This record follows a search through 8 crystals that contain carbon for a maximum zone-centre phonon frequency without LO shift of 473.8 cm⁻¹, within 20.0 cm⁻¹. Each candidate is calculated in turn with vdW-DF-C09, using SIESTA 5.4.2.

Before the search, we already know the mean atomic mass of each candidate, as listed below.

| candidate | mean atomic mass (u) |
|---|---|
| V2CN (P4/mmm) | 32.0 |
| Ge3C (P3m1) | 57.5 |
| Si2CO6 (C2) | 18.2 |
| GePb3C2 (Imm2) | 119.7 |
| Sn5C3 (P-43m) | 78.7 |
| Ni2CN (P4/mmm) | 35.9 |
| VWC2 (Pmm2) | 64.7 |
| GeSiC2 (P-6m2) | 31.2 |

The choice is guided by what earlier results show for crystals that contain carbon: where the mean atomic mass is higher, the maximum zone-centre phonon frequency without LO shift is mostly lower.

Starting with Ge3C, we obtain 602.4 cm⁻¹.

The value is too high, which points to a higher mean atomic mass. The next choice, Sn5C3 at 78.7 u, yields 471.3 cm⁻¹.

That matches the target of 473.8 cm⁻¹, so this crystal is the one sought.